# Setting the Fermi velocity of FeNiPt (P3m1) by adjusting the biaxial strain in the (0001) plane

Using PBEsol in Quantum ESPRESSO, we look for the biaxial strain in the (0001) plane that brings the Fermi velocity of FeNiPt (P3m1) to 4.30 ×10⁵ m/s, within 0.02 ×10⁵ m/s. We can run calculations at -2, -1, 0, +1 and +2 % and at no other settings.

We start at 0 %, which gives 4.14 ×10⁵ m/s.

That is too low, and a single run does not show which way to go, so a second run is made at +1 %. It gives 4.00 ×10⁵ m/s.

From a straight line through the last two runs, the target should lie near -1.1 %. A run at -1 %, the nearest setting on offer, gives 4.23 ×10⁵ m/s.

A linear estimate from the last two runs gives about -1.6 %. The nearest setting we can use is -2 %, and it yields 4.29 ×10⁵ m/s.

This meets the target of 4.30 ×10⁵ m/s within the tolerance, so no further runs are needed.